# Which of the crystals with the zinc-blende structure has the minimum direct gap I was after

The question is which of 9 crystals with the zinc-blende structure has a minimum direct gap of 0.87 eV, within 0.20 eV. I calculated the minimum direct gap one candidate at a time with r2SCAN in GPAW 26.7.0. For the structures I used PBEsol relaxations done in advance, with a different method from the one used here.

The table below gives the known mean atomic mass of each candidate.

```json
[
  {"candidate": "AlN", "mean atomic mass (u)": 20.5},
  {"candidate": "BN", "mean atomic mass (u)": 12.4},
  {"candidate": "GaN", "mean atomic mass (u)": 41.9},
  {"candidate": "ZnO", "mean atomic mass (u)": 40.7},
  {"candidate": "MgS", "mean atomic mass (u)": 28.2},
  {"candidate": "AlSb", "mean atomic mass (u)": 74.4},
  {"candidate": "CuBr", "mean atomic mass (u)": 71.7},
  {"candidate": "GaAs", "mean atomic mass (u)": 72.3},
  {"candidate": "AlAs", "mean atomic mass (u)": 51.0}
]
```

I chose the next candidate using a trend from earlier results: for crystals with the zinc-blende structure, a higher mean atomic mass mostly means a smaller minimum direct gap.

I began with BN. Its minimum direct gap comes out at 9.58 eV. This is too high, so a crystal with a higher mean atomic mass is next: GaAs, with 72.3 u. It gives 0.91 eV. This is the one, and the search ends here.